The film height of HfIN (single layer) was calculated with VASP at the PBEsol level for several values of the biaxial strain in its plane, until a value of 6.920 Å was reached within 0.009 Å. Runs can be performed only at the settings -2, -1, 0, +1 and +2 %, and no intermediate values are accessible.

At 0 %, a value of 6.876 Å was obtained.

A second run at −2 % was made to determine the direction, since the first value was too low. It yielded 6.967 Å.

The target is reached at about −1.0 % according to a straight line through the last two results. At −1 %, the closest available setting, 6.921 Å was found.

This result agrees with the target within the tolerance, so that no further runs were required.